The question is which of these 10 crystals that contain oxygen has an effective hole mass of 1.47 mₑ, within 0.03 mₑ. The effective hole mass is calculated with PBEsol+U in the unnamed code, one candidate at a time. The band gap of each candidate is already known from earlier calculations:

```json
[
  {"candidate": "MgTiGeSnO6", "structure": "R3", "band gap (eV)": 1.20},
  {"candidate": "LiScO2", "structure": "P6_3/mmc", "band gap (eV)": 3.78},
  {"candidate": "NaLuTi2O6", "structure": "Amm2", "band gap (eV)": 2.68},
  {"candidate": "TiSnPb2O6", "structure": "Fm-3m", "band gap (eV)": 2.57},
  {"candidate": "LiScO2", "structure": "R-3m", "band gap (eV)": 3.78},
  {"candidate": "KLuTi2O6", "structure": "Amm2", "band gap (eV)": 2.59},
  {"candidate": "SrCeO3", "structure": "P3m1", "band gap (eV)": 2.31},
  {"candidate": "MgGeSn2O6", "structure": "R3", "band gap (eV)": 1.90},
  {"candidate": "RbLuTi2O6", "structure": "Amm2", "band gap (eV)": 2.59},
  {"candidate": "BaSrHf2O6", "structure": "Cmmm", "band gap (eV)": 3.57}
]
```

Among crystals that contain oxygen, a larger band gap has mostly gone with a smaller effective hole mass in earlier results, so the next candidate is chosen accordingly.

I started with LiScO2 (P6_3/mmc) and got an effective hole mass of 1.13 mₑ.

Too low. The next candidate is BaSrHf2O6, whose band gap is smaller at 3.57 eV, and it gives 1.24 mₑ.

That is too low, so the next pick has a smaller band gap: NaLuTi2O6, with 2.68 eV. It gives 1.47 mₑ.

That result is within the tolerance of the target, so this is the crystal the search was after.